This search varies the thickness of a film with (11-20) faces for TaW2C3 (P-6m2) until its mean nearest-neighbour distance comes within 0.002 Å of 2.130 Å. Each run uses PET-OMat-S in UPET. Runs are possible only at 4.4, 5.9, 7.3 and 8.8 Å.

We start at 5.9 Å and get 2.091 Å.
The value is too low. To learn which way it moves, we run at 4.4 Å as well and obtain 2.089 Å.
The value moved away from the target. We turn around and try 7.3 Å, which gives 2.118 Å.
The direction is right, but the step is too short. At 8.8 Å, the value becomes 2.131 Å.
With this result inside the tolerance, the search ends. It takes four runs in all.